# Tuning the change in volume per atom of MnNiRhSn (F-43m) by pressure

At which pressure does the change in volume per atom of MnNiRhSn (F-43m) come to -6.50 %, within 0.40 %? Calculations with SevenNet-0 in SevenNet are used to answer this. The available settings are limited to 5, 10, 15 and 20 GPa.

A first run at 10 GPa yields -5.19 %. This is above the target, and one run does not show which direction lowers it, so a second run is made at 20 GPa. It gives -9.44 %.

The last two runs define a straight line that meets the target at about 13.1 GPa. Running at the nearest available setting, 15 GPa, gives -7.28 %. The results for 10 GPa and 15 GPa enclose -6.50 %, yet both fall outside the tolerance, and these two settings are neighbours. The best available result is therefore -7.28 %, from 15 GPa. On a straight line between the two, the target is reached at about 13.1 GPa.